At which pressure does the density of TiSi2 (Fddd) reach 4.23 g/cm³, within 0.02 g/cm³? r2SCAN calculations in VASP 6.6.1 are used to find out. Runs are available only at 0, 3, 6 and 9 GPa.

The first run, at 0 GPa, gives 4.12 g/cm³. Because pressure raises the density, a value that is too low calls for a move toward 3 GPa. That run gives 4.20 g/cm³. The last step went the right way but not far enough, so the next run is at 9 GPa. It gives 4.35 g/cm³. The results at 3 GPa and 9 GPa lie on either side of the target. The run at 6 GPa in between gives 4.28 g/cm³. No setting meets the target. The neighbours 3 GPa and 6 GPa bracket 4.23 g/cm³ without either falling within the tolerance. 3 GPa comes closest, at 4.20 g/cm³, and linear interpolation places the target near 4.1 GPa.